The task is to find the pressure at which the minimum direct gap of NaN3 (R-3m) reaches 4.292 eV, within 0.010 eV. We answer this with PBEsol calculations in CP2K. Runs are limited to 0, 1.5, 3 and 6 GPa, and no other setting can be chosen.

Our first setting is 0 GPa. The result is 4.343 eV.

With the first result too high and the first setting already at the edge of the range, there is only one direction left to search. Running 1.5 GPa next gives 4.297 eV.

That is close enough to 4.292 eV to fall within the tolerance, and the search stops after two runs.